For NbS2 (single layer), which biaxial strain in its plane gives a film height of 3.00 Å, within 0.01 Å? I find out by running PET-OMAD-S calculations in UPET. For this exercise, runs are possible at -3, -1.5, 0, +1.5 and +3 % only.

My first run, at 0 %, gives 3.10 Å.

I am above the target and do not yet know in which direction to go. At +3 % I get 3.00 Å. This meets the target of 3.00 Å within the tolerance, and the search stops.